Which of 13 crystals that contain sodium has a maximum zone-centre phonon frequency without LO shift of 845.4 cm⁻¹, within 30.0 cm⁻¹? The maximum zone-centre phonon frequency without LO shift is calculated with MACE-MPA-0 in MACE 0.3.16 for one candidate at a time. The table below summarises the bulk modulus of the candidates, known from earlier calculations.

\begin{tabular}{lrr}
\hline
candidate & structure & bulk modulus (GPa) \\
\hline
NaLiAl2O4 & Pc & 70.8 \\
NaMn2InTe4 & I-42m & 31.4 \\
NaLaPb2O6 & P4/mmm & 119.9 \\
NaTi2AsC & P4mm & 59.0 \\
Na3LiBr4 & P-43m & 14.8 \\
NaLuBiI & P4/mmm & 35.0 \\
Na5Sr2As3 & I4/mmm & 25.9 \\
Cs2K3NaTeO2 & P-4m2 & 17.3 \\
NaTiTa2O6 & Fm-3m & 194.4 \\
NaMnF3 & cubic perovskite & 62.5 \\
Na7AgB4O10 & P1 & 50.0 \\
Na4IrRuO6 & C2 & 87.9 \\
NaLiIr2O6 & R3 & 155.1 \\
\hline
\end{tabular}

Among crystals that contain sodium, a higher bulk modulus has mostly gone with a higher maximum zone-centre phonon frequency without LO shift in earlier results, and this guides the search.

Calculated first, Na3LiBr4 gives 256.2 cm⁻¹. Too low a result calls for a higher bulk modulus, and NaLaPb2O6, with 119.9 GPa, gives 600.2 cm⁻¹. With the result below the target, NaLiIr2O6 is chosen for its higher bulk modulus of 155.1 GPa. It gives 634.9 cm⁻¹. That is too low, so a crystal with a higher bulk modulus comes next: NaTiTa2O6, whose bulk modulus is 194.4 GPa. It gives 861.3 cm⁻¹. The crystal thus meets the target within the tolerance, and the search ended.